**Target lattice parameter c for AlGa2N3 (Imm2): search over the share of Ga replaced by Sn**

The aim is to find the share of Ga replaced by Sn at which AlGa2N3 (Imm2) has a lattice parameter c of 4.592 Å, to within 0.005 Å. Calculations use MACE-MPA-0 in MACE. The choice of setting is limited to 0, 5.56, 10 and 25 %.

First run: 5.56 %, giving 4.514 Å.

Too low. A second run at 25 % is needed to see the trend. It gives 4.595 Å. This value is within the tolerance of the target. The search took two runs in total.